I want the biaxial strain in the (100) plane at which AlInBiAs (Pmm2) has a density of 5.95 g/cm³, to within 0.01 g/cm³. To find it, I run PBEsol+D3 calculations in SIESTA 5.4.2. Runs are only possible at -3, -2, -1 and 0 %.

The first run, at -3 %, gives 6.16 g/cm³. So far the value is too high. From physics, stretching a crystal usually lowers its density. I therefore continue with -1 %, and the result is 6.02 g/cm³.

A straight line through the last two runs reaches the target at about 0.0 %. The nearest available setting is 0 %, which gives 5.95 g/cm³. This is within the tolerance, so the search ends here after three runs.